The biaxial strain in the (0001) plane is sought at which Ta3AlC2 (P6_3/mmc) has a density of 12.815 g/cm³, within 0.020 g/cm³, using calculations with PET-OMAD-S in UPET 0.3.1. Calculations are available only at -2.25, -1.5, -0.75 and 0 %.

The initial run at -0.75 % yields 12.683 g/cm³.

The result is too low, and because stretching a crystal usually lowers its density, the search moves to -1.5 %, where the value is 12.805 g/cm³.

This is close enough to the target, and two runs suffice.